This study seeks the biaxial strain in the (100) plane that brings the density of Ni3Cu3Sn2 (Amm2) to 8.967 g/cm³, within 0.020 g/cm³, by means of PBE calculations with VASP 6.6.1. In the present work, only the settings -2.4, -1.2, 0, +1.2 and +2.4 % were accessible to calculation.

A first calculation is made at -2.4 %, giving 9.378 g/cm³. The value obtained so far is too high. Since stretching a crystal usually lowers its density, the next run used -1.2 %, which gave 9.255 g/cm³.

A linear estimate based on the last two runs places the target near +1.6 %. The closest available setting is +1.2 %, which yields 9.012 g/cm³. The result approached the target without attaining it, and the next setting, +2.4 %, lies further on. It returns 8.894 g/cm³. The search concludes without a suitable setting. Between the neighbouring settings +1.2 % and +2.4 % the result passes through the target of 8.967 g/cm³, yet neither value is within the tolerance. Of the two, +1.2 % comes closest, with 9.012 g/cm³, and a linear estimate places the target at roughly +1.7 %.